We seek the pressure at which the lattice parameter c of AlB7N8 (P-6m2) comes to 25.4339 Å, within 0.0900 Å. Each run is a calculation with PBE+D3(BJ) in VASP. Calculations can be run only at the settings 0, 1, 2 and 3 GPa.

At 3 GPa, the calculation yields 24.9786 Å.

The value so far is too low. It is known that pressure usually shortens the lattice parameters. The next setting is therefore 1 GPa, on the side this points to. It gives 26.0402 Å.

By a linear estimate, the target lies at about 2.1 GPa. The closest setting we can use is 2 GPa, which gives 25.4461 Å.

This value is close enough to the target of 25.4339 Å. No further run is needed.